# Searching films that contain silicon for a target work function

Which of these 10 films that contain silicon has a work function of 4.50 eV, within 0.02 eV? I calculated the work function with PBE in SIESTA 5.4.2, one candidate at a time. The table below gives the mean nearest-neighbour distance of each candidate, taken from earlier calculations.

```
candidate        crystal structure                     film  mean nearest-neighbour distance (Å)
Ni2SiGe(010)                P2_1/m                    8.5 Å                                 2.30
NiIrSi2(100)                Pmn2_1                    5.2 Å                                 2.32
Na6SiTe(11-20)               P-6m2                    8.0 Å                                 3.03
Ti2SiGe3(100)                   C2                    8.6 Å                                 2.59
HfCo2Si2(100)               I4/mmm                    5.5 Å                                 2.34
HgRu2Si(110)                P4/mmm                    8.3 Å                                 2.57
RuSi(001)                    P2_13                    9.4 Å                                 2.43
Co3Pt2Si(110)                    –  11 Å, Si at the surface                                 2.55
Ni3SiGe2(100)                    –   8 Å, Si at the surface                                 2.35
Ni4PtSi2Ge(100)                  –   9 Å, Pt at the surface                                 2.35
```

Earlier results for films that contain silicon show that those with a larger mean nearest-neighbour distance mostly have a smaller work function. I used this to guide the choice.

The first candidate is HgRu2Si(110), and its work function comes out as 4.38 eV.

Since the result is below the target, I picked Co3Pt2Si(110), with a smaller mean nearest-neighbour distance of 2.55 Å. Its result is 4.32 eV.

The result for Co3Pt2Si(110) moved away from the target, against the rule of thumb, so mean nearest-neighbour distance is not all that counts. I continued the search. To bring the value up I chose Ni3SiGe2(100), with a smaller mean nearest-neighbour distance (2.35 Å). It gives 4.63 eV.

Drawing a straight line through the last two results points to a mean nearest-neighbour distance near 2.43 Å. I ran RuSi(001), with 2.43 Å, and got 4.51 eV.

That is close enough to 4.50 eV, so the search ends with this crystal.